I wanted to find the strain along [010] under uniaxial stress at which HfPtSe2S2 (Pm) has a mean nearest-neighbour distance of 2.4791 Å (tolerance 0.0006 Å), so I ran VASP 6.6.1 with PBE+D3(BJ) at several settings. Any run I do has to be at one of -3, -2, -1 and 0 %, as no other settings are possible.

At -2 %, the first result was 2.4713 Å.

The value so far was too low. Since stretching a crystal usually moves its atoms apart, I knew which side to go to, and the next run at 0 % gave 2.4794 Å. This is close enough to 2.4791 Å, and the search ended with that run.